# Screening crystals of space group R3c by bulk modulus

Our goal is a bulk modulus of 166.72 GPa, within 4.00 GPa, among 12 crystals of space group R3c. We compute the bulk modulus of one candidate after another with MACE-MPA-0 in MACE.

From earlier calculations, each candidate has the following volume per atom:

| candidate | volume per atom (Å³) |
|---|---|
| CuSiO3 | 8.77 |
| ScAlO3 | 10.02 |
| ScGaO3 | 10.96 |
| TiInO3 | 11.83 |
| RuBiO3 | 12.78 |
| ZnSiO3 | 8.73 |
| ScFeO3 | 11.32 |
| CrGaO3 | 10.16 |
| AlGaO3 | 9.31 |
| CuSnO3 | 11.52 |
| GdGaO3 | 11.65 |
| ScInO3 | 12.62 |

The choice follows a trend seen in earlier results for crystals of space group R3c. Those with a larger volume per atom mostly have a lower bulk modulus.

We start with TiInO3, whose bulk modulus comes out at 156.49 GPa.

The value is too low. Next comes ScFeO3, whose volume per atom of 11.32 Å³ is smaller, and it gives 162.08 GPa.

A straight line through the last two results puts the target at a volume per atom of about 10.90 Å³. Of the candidates left, ScGaO3 comes nearest (10.96 Å³), and it gives 168.63 GPa.

This is the crystal we are looking for, so the search stops here.